We determine, through calculations with PBE in VASP, the strain along the line at right angles to a shortest lattice vector under uniaxial stress at which the minimum direct gap of ZrPtSe2S2 (single layer) equals 0.851 eV within 0.004 eV. Only the settings 0, +0.75, +1.5 and +3 % were available for the calculations, and any answer must be drawn from them.

Starting at 0 %, the calculation returns 0.894 eV. With the first run at a limit of the range and its value too high, the search could move in one direction only. It turned next to +0.75 %, and the result was 0.872 eV. Drawing a straight line through the last two results places the target near +1.47 %. The run at +1.5 %, the nearest possible setting, gives 0.850 eV. This lies within the tolerance, so the search ends here.